**What share of Hf replaced by Ti gives Hf3SnO8 (P3m1) the lattice parameter c we are after**

To find the share of Hf replaced by Ti at which Hf3SnO8 (P3m1) has a lattice parameter c of 10.0083 Å (within 0.0200 Å), I did a series of PBE runs with CP2K 2026.2. The calculations can only be run at 0, 33.3, 66.7 and 100 %.

I started at 100 %, which gave 9.8601 Å.

The first run used a setting at one end of the range, and its result was too low. That leaves only the settings on one side, so I tried 33.3 % next, which gave 10.1625 Å.

A linear estimate from the last two points puts the target at roughly 67 %, so the next run was at 66.7 %, the closest available setting, giving 10.0104 Å.

That falls within the tolerance, so no further runs were needed.